Which share of As replaced by P brings the lattice parameter c of CaHgAs (P-62m) to 4.12 Å, give or take 0.01 Å? The answer comes from PBEsol calculations in VASP 6.6.1. The data set covers 0, 33.3, 66.7 and 100 % and no intermediate settings.

At 0 %, the starting run gives 4.22 Å.

With the first run at an extreme setting and a result above the target, there is no room to go further out. The search continues with 66.7 % and obtains 4.16 Å.

That step moved in the right direction without reaching the target. A run at 100 %, further on, gives 4.12 Å.

Since this lies within the tolerance of the target, no further runs are needed.